## A target band gap among crystals that contain indium

Let's search 9 crystals that contain indium for one whose band gap comes to 0.92 eV, within 0.07 eV, calculating one candidate at a time with TASK in VASP. Just so it's clear where the structures come from, they had been relaxed with r2SCAN beforehand, not with the method used for these values.

What we have to start with is the mean atomic mass of each one:

\begin{tabular}{lrr}
\hline
candidate & structure & mean atomic mass (u) \\
\hline
Y2Sc2InN5 & C2/m & 45.3 \\
Ga2In5P7 & R3m & 66.5 \\
GaInBiAs & P-4m2 & 117.1 \\
LiInTe2 & P3m1 & 94.2 \\
AlInAs2 & R3m & 72.9 \\
In6AsN5 & P31m & 69.5 \\
InN & rock salt & 64.4 \\
In2BiSb & P-4m2 & 140.1 \\
HfInN2 & P4/nmm & 80.3 \\
\hline
\end{tabular}

We can lean on earlier results here. For crystals that contain indium, a higher mean atomic mass mostly comes with a smaller band gap.

Starting with HfInN2, we get a band gap of 0.00 eV.

Below the target. Next is Y2Sc2InN5, whose mean atomic mass is lower at 45.3 u, giving 1.66 eV.

If the change between the last two results were linear, the target would sit at a mean atomic mass of about 60.9 u. Among those left, InN is closest at 64.4 u. It gives 0.89 eV.

So this is the crystal we were looking for.